Screening crystals of space group P3m1 for a specified elastic constant C33

Out of 15 crystals of space group P3m1, I looked for one with an elastic constant C33 of 175.26 GPa, within 10.00 GPa. Each candidate was calculated in turn using PET-OMat-S in UPET 0.3.1.

The volume per atom of each candidate is already known from earlier calculations and is listed in the table below.

```
candidate    volume per atom (Å³)
Ge7Pb                       26.23
AlGa2InSb4                  31.73
Mg2Zn4Te3S3                 25.88
Zn3Cd2CuO6                  13.72
GeSn2Te2Se                  30.03
Co5Ni4Ag                    11.57
NbAl2Mo3N6                   9.66
YAl2GaN4                    12.69
Ti2VSiC4                    12.12
Fe3Co7                      10.78
Pd2Ir2SiGe                  15.34
Cd3Hg3Te5Se                 35.55
Cd2PCl                      29.48
HfTaCrN3                    10.32
CuBiTe2                     33.45
```

Previous results indicate that, for crystals of space group P3m1, those with a larger volume per atom tend to have a lower elastic constant C33. I used this to select the candidates.

The search started with Co5Ni4Ag, giving an elastic constant C33 of 316.01 GPa. Since the result is too high, I moved to Mg2Zn4Te3S3, whose volume per atom is larger at 25.88 Å³, and this gives 87.90 GPa. As this is too low, a crystal with a smaller volume per atom was needed, and Pd2Ir2SiGe, at 15.34 Å³, gives 128.59 GPa. The value is below the target, so the next candidate has a smaller volume per atom. This is YAl2GaN4 (12.69 Å³), which gives 267.17 GPa. Based on a straight line through the last two results, the volume per atom needed is about 14.45 Å³. The closest remaining candidate is Zn3Cd2CuO6 (13.72 Å³), giving 171.20 GPa. The result is within the tolerance of the target, which means this is the crystal being looked for. The search took five runs.